A search was made for the biaxial strain in the (0001) plane that brought the volume per atom of GaInAsN (P3m1) to 19.36 Å³, within 0.03 Å³, using calculations with PET-MAD-S 1.6 in UPET 0.3.1. Only the settings 0, +0.8, +1.6 and +2.4 % were accessible to the calculations.

A first calculation was carried out at 0 % and gave 18.99 Å³. The current value was too low, and because stretching a crystal usually gives it more volume, the search turned to the side this implied. At +1.6 % the result was 19.37 Å³. This value satisfied the tolerance set for the target, and the search finished after two runs in total.